Crystals that contain bismuth screened for a target maximum zone-centre phonon frequency without LO shift

Calculations with PBE+D3(BJ) in VASP 6.6.1 are used to search 12 crystals that contain bismuth. The target is a maximum zone-centre phonon frequency without LO shift of 282.4 cm⁻¹, with a tolerance of 10.0 cm⁻¹. One candidate is calculated at a time. Earlier calculations give the volume per atom for every candidate. The following table lists them.

```
candidate    structure  volume per atom (Å³)
Be2BiCl           P3m1                 20.32
SnBi2Sb2Te7      P-3m1                 32.26
Bi2TeSeS           R3m                 28.96
BiSBr             Pnma                 26.80
Bi3SbTe5Se          Pm                 32.24
Mg2BiBr            R3m                 32.40
LiBiI4            C2/m                 36.19
LaBiTe2O        P4/nmm                 28.61
Bi2Te2S           R-3m                 30.61
LiBiO2            P4mm                 13.78
YBiTeO2           I4mm                 19.36
BiPTe2S            R3m                 26.03
```

Earlier results for crystals that contain bismuth show a pattern. Those with a larger volume per atom mostly have a lower maximum zone-centre phonon frequency without LO shift. This guides the choice of candidates.

1. The starting candidate is Bi2TeSeS. The value obtained is 204.5 cm⁻¹.
2. The result lies below the target. We therefore turn to a crystal with a smaller volume per atom: BiSBr, at 26.80 Å³. Its value is 285.6 cm⁻¹.

The result matches the target of 282.4 cm⁻¹. This crystal is the one sought.